The question is at which pressure the lattice parameter c of WMo3Te5S3 (Pm) reaches 13.30 Å, within 0.03 Å. I answered it with rev-vdW-DF2 calculations in VASP. Any run would have to use one of 0, 1, 2, 3 and 4 GPa.

Starting at 1 GPa, I got 13.71 Å. Right now the value is too high. Since pressure usually shortens the lattice parameters, I moved to 3 GPa. The value there is 13.39 Å. From the last two runs, a linear estimate gives about 3.6 GPa. The closest available choice is 4 GPa. The result there is 13.28 Å. That result meets the target within the tolerance. No further runs are needed.